What shear strain between [1-100] and [11-20] gives ZnCdTe2 (R3m) the wanted band gap

Target for ZnCdTe2 (R3m): a band gap of 0.62 eV, within 0.01 eV. I vary the shear strain between [1-100] and [11-20] and calculate each setting with PBEsol in GPAW. The settings available to me are 0, +1.12, +2.25 and +3.38 %, and no others.

First run at 0 %: 0.71 eV. My first run was at one end of the range of settings, and its value came out too high. That leaves only settings on one side, so I ran +2.25 % next. It gives 0.65 eV.

Drawing a straight line through the last two results, I expect the target near +3.4 %. I run the closest setting, +3.38 %, and get 0.62 eV. That is inside the tolerance, and I need no further runs.